At which biaxial strain in its plane does the ionisation energy of GeSnSe4 (single layer) reach 5.92 eV? A deviation of 0.01 eV is allowed. The runs use LDA in GPAW with local orbitals. A separate method was used for the structures. They were relaxed with PBE first. The settings at which a calculation may be performed are restricted to 0, +0.8, +1.6 and +3.2 %.

A first calculation at 0 % gives 5.85 eV.

The first run used a setting at one end of the range. Its result was too low. Only settings on one side remain. The next run uses +1.6 %. It gives 5.99 eV.

The last two runs give a straight line. That line hits the target at roughly +0.80 %. So the next run is at +0.8 %. It yields 5.92 eV.

This result is within the tolerance. In total the search used three runs.

The table shows each run in turn. The first row is the first run made.

```
strain (%),ionisation energy (eV)
0,5.85
1.6,5.99
0.8,5.92
```